At which biaxial strain in the (001) plane does the basal-plane lattice thermal conductivity at 300 K of Cu2ZnSnSe4 (I-4) equal 5.8 W/(m K), within 0.1 W/(m K)? r2SCAN calculations in the unnamed code are used to answer this. Runs are available at -2, -1, 0, +1 and +2 % and at no intermediate or further settings.

The run at 0 % is the first and gives 7.1 W/(m K).

The first value exceeds the target. To find which way to go, +2 % is tried next, which gives 5.7 W/(m K). This is within the tolerance, so the search ends after two runs.